Finding the share of S replaced by Se that gives TaSN (P4/nmm) its target lattice parameter a

At which share of S replaced by Se does the lattice parameter a of TaSN (P4/nmm) hit 3.6025 Å, within 0.0040 Å? We find out by running PBEsol calculations in the unnamed code. The choice is restricted to the settings we can actually run, which are 0, 25, 50, 75 and 100 %.

At 25 %, the first result is 3.5530 Å. That is too low, and one run does not show which way to move, so the second run goes at 50 %. It gives 3.5705 Å.

A straight line through the last two runs reaches the target at about 96 %. The nearest available setting is 100 %, which gives 3.6096 Å. Since 50 % and 100 % bracket the target, we try 75 %, which sits between them, and get 3.5909 Å. Bottom line: no available setting meets the tolerance. The results for neighbours 75 % and 100 % sit on either side of 3.6025 Å. The nearer one is 100 %, at 3.6096 Å, and a straight-line fit between the two reaches the target at about 91 %.

The table below lists every run from this memo in the order it was carried out.

| share replaced (%) | a (Å) |
|---|---|
| 25 | 3.5530 |
| 50 | 3.5705 |
| 100 | 3.6096 |
| 75 | 3.5909 |